Here the target is a Sommerfeld coefficient of 10.2 mJ/(K²·mol of atoms), within 0.8 mJ/(K²·mol of atoms). There are 8 crystals of space group Amm2 to choose from. We work through them one at a time with PBEsol+DMFT in w2dynamics. The calculations used structures already relaxed with a different method, PBEsol. DMFT describes the paramagnet at 600 K. Earlier calculations give the quasiparticle mass enhancement of each candidate. They are listed below.

```
candidate  mass enhancement
Co5Pd3                  3.4
FeCo                    1.8
Co2NiPt                 2.4
CoCu                    2.8
Zr2HfTiN2               1.1
TiTaNbN3                1.1
CoRh                    1.9
TaNbVN3                 1.2
```

Earlier results for crystals of space group Amm2 show a pattern. Those with a larger quasiparticle mass enhancement mostly have a larger Sommerfeld coefficient. This guides our choice.

First up is FeCo, with a result of 7.1 mJ/(K²·mol of atoms). The result is below the target. We move to CoRh, with a larger quasiparticle mass enhancement of 1.9. Its result is 10.0 mJ/(K²·mol of atoms). So this crystal is the one sought. We stop here.